## Search for a given mean nearest-neighbour distance among crystals of space group R3

Among 9 crystals of space group R3, one with a mean nearest-neighbour distance of 1.96 Å, within 0.02 Å, was sought. Candidates were calculated one after another with MACE-MPA-0, using MACE.

The following table gives the known mean atomic mass of each candidate.

| candidate | mean atomic mass (u) |
|---|---|
| BaSrScSbO6 | 49 |
| PdPt3Te5Se3 | 131 |
| GaFeBi2O6 | 64 |
| YTiAl2O6 | 29 |
| NbAlCd2S6 | 54 |
| CoNi2TeO6 | 40 |
| Al4NiPt3 | 94 |
| SrAl2SnO6 | 36 |
| BaSrScNbO6 | 46 |

For crystals of space group R3, earlier results indicated that the mean nearest-neighbour distance was mostly larger where the mean atomic mass was higher. This rule guided the search.

The first candidate was PdPt3Te5Se3, whose mean nearest-neighbour distance came out as 2.67 Å. A candidate with a lower mean atomic mass was needed because the result was too high. BaSrScNbO6, with 46 u, gave 2.17 Å. The result was too high, so a crystal with a lower mean atomic mass was taken next: YTiAl2O6, whose mean atomic mass is 29 u. It gave 1.96 Å. This was the crystal sought, and the search ended after three runs.